The minimum direct gap of BaTiO3 (R3m) should come to 1.996 eV, within 0.020 eV. The question is which pressure achieves this, and PBEsol calculations in FLEUR settle it. Runs were possible at a fixed set of values, namely 0, 4, 8 and 16 GPa.

The search begins at 0 GPa, which gives 2.533 eV. The first result, from an end of the range, was too high. All remaining settings lie on one side of it. The next choice is 8 GPa. That run returns 1.984 eV. This result is close enough to the target of 1.996 eV. The search is over after two runs. Between the runs, an interpolation puts exactly 1.996 eV at about 7.83 GPa.